# Finding the biaxial strain in the (001) plane at which SiC (zinc blende) reaches a target birefringence

Target: a birefringence of -0.0224 for SiC (zinc blende), with a tolerance of 0.0030. We vary the biaxial strain in the (001) plane and calculate each case with PBE+D3 in Quantum ESPRESSO 7.5. The atoms sit where a prior PBEsol relaxation put them. Only 0, +1.5, +3 and +4.5 % are possible settings for a run here.

The first calculation is at 0 %, and it gives 0.0000. The first run used an end of the available range and gave a value above the target. Only settings on one side remain, so +3 % is run next. It gives -0.0395. The linear estimate from the last two runs is about +1.7 %. The nearest setting we can use is +1.5 %: -0.0208. That is within the tolerance, so the search stops here.

All the runs so far appear below, from first to last.

```
strain (%)  birefringence, extraordinary less ordinary index
0                                                     0.0000
3                                                    -0.0395
1.5                                                  -0.0208
```